The strain along [001] under uniaxial stress at which the mean nearest-neighbour distance of Ba2SrIrO6 (Fm-3m) reaches 2.1718 Å, within 0.0020 Å, is sought by calculations with PBEsol in VASP. Runs are possible only at the following settings: -3, -2, -1 and 0 %.

The search is started at 0 %, where 2.1835 Å is obtained. The value obtained so far is too high. Since stretching a crystal usually moves its atoms apart, −1 % was run next, and 2.1769 Å was obtained. A straight line through the last two runs reaches the target at about −1.8 %. The nearest available setting, −2 %, gives 2.1687 Å. Neither −2 % nor −1 % gives a result within the tolerance, although the target of 2.1718 Å lies between them and no setting exists between the two. The best of them is −2 %, at 2.1687 Å. A straight line between their results meets 2.1718 Å at about −1.6 %.

The runs described above are collected in the following table in chronological order.

| strain (%) | mean nearest-neighbour distance (Å) |
|---|---|
| 0 | 2.1835 |
| −1 | 2.1769 |
| −2 | 2.1687 |